### Screening of films with (001) faces for ionisation energy

Among 12 films with (001) faces, a crystal with an ionisation energy of 5.83 eV within 0.10 eV is sought. The ionisation energy is obtained for one candidate after another from r2SCAN calculations in VASP. Structural relaxation was carried out in advance with PBEsol, not with the method used for the values reported here. The table below lists the band gap of each candidate, as known from earlier calculations.

| candidate | crystal structure | film | band gap (eV) |
|---|---|---|---|
| CaTe(001) | rock salt | 12.6 Å | 2.063 |
| MgS(001) | – | 10 Å, Mg at the surface | 3.582 |
| CsI(001) | rock salt | 11.4 Å | 4.626 |
| ZrO2(001) | P2_1/c | 7.8 Å | 4.339 |
| ScN(001) | rock salt | 18.0 Å | 0.219 |
| HfO2(001) | rutile | 8.0 Å | 3.803 |
| KCl(001) | rock salt | 9.4 Å | 5.795 |
| YbPbTe2(001) | – | 12 Å, Pb at the surface | 0.902 |
| AlN(001) | rock salt | 10.1 Å | 3.837 |
| PbS(001) | rock salt | 14.7 Å | 0.985 |
| BaS2(001) | Cmcm | 15.0 Å | 1.153 |
| SiO2(001) | P4_32_12 | 8.8 Å | 4.155 |

Within films with (001) faces, earlier results show a higher ionisation energy for most of those with a larger band gap. This serves as a guide in choosing among the candidates.

For BaS2(001), the first candidate, the calculated ionisation energy is 3.92 eV. To raise the result, the next crystal has a larger band gap: MgS(001), at 3.582 eV. Its calculation gives 5.81 eV. This crystal meets the target of 5.83 eV within the tolerance and is the one sought.